This section shows how to search a set of 11 crystals of space group C2 that contain carbon for a bulk modulus of 180.05 GPa, within 10.00 GPa. The bulk modulus of each candidate is calculated in turn with MACE-MPA-0 in MACE 0.3.16.

Earlier calculations have already given the mean nearest-neighbour distance of every candidate. These values are collected in the following table.

```
candidate	mean nearest-neighbour distance (Å)
Ti2Cr6CN3	1.94
Si4GeSn2CO16	1.62
Ti2Ta3NbC6	2.20
Li4C2SO5	1.56
SnC3O8	1.42
AuPd5C2	2.10
ZrHf2CN2	2.26
HfTi4RuC2N4	2.08
ZrTi5C2N2	2.12
NaYC2O6	1.51
Ge3Pb2C5	2.04
```

Earlier results for crystals of space group C2 that contain carbon show that those with a larger mean nearest-neighbour distance mostly have a higher bulk modulus. We use this trend to guide our choice.

The first candidate is Ti2Cr6CN3, with a calculated bulk modulus of 164.33 GPa. Since the value is too low, the next candidate should have a larger mean nearest-neighbour distance. We take Ge3Pb2C5 (2.04 Å) and find 181.36 GPa. Its value matches the target of 180.05 GPa within the tolerance, so this crystal is the one we sought.